Among 11 crystals that contain magnesium, a crystal with an effective electron mass of 0.50 mₑ, to within 0.01 mₑ, was sought. Candidates were calculated one after another with PBE, using SIESTA. These calculations were performed on structures relaxed in advance with r2SCAN. For each candidate, the minimum direct gap obtained in earlier calculations is listed in the table that follows.

| candidate | structure | minimum direct gap (eV) |
|---|---|---|
| MgZnO2 | Pmmn | 2.36 |
| Mg2GeSnO6 | R3 | 2.67 |
| MgCdGeSnO6 | R3 | 1.63 |
| MgCdSiGeO6 | R3 | 2.69 |
| Mg3Zn3SeS5 | P3m1 | 2.09 |
| MgZrCdGeO6 | R3 | 3.14 |
| MgZnSi2O6 | C2/c | 4.52 |
| Mg5ZnTe6 | P31m | 2.31 |
| Mg4ZnCdO6 | Pm | 2.52 |
| Mg2HfGeO6 | R3 | 4.31 |
| Mg3Zn2Cd3O8 | Pmm2 | 1.14 |

In earlier results for crystals that contain magnesium, crystals whose minimum direct gap was larger mostly also had a larger effective electron mass. Candidates were chosen with this in mind.

The first calculation, for MgCdGeSnO6, yielded 0.23 mₑ. As the value fell short of the target, the next candidate was Mg2HfGeO6, whose minimum direct gap was larger at 4.31 eV. The result was 0.50 mₑ. The crystal was therefore the one sought, and the search concluded.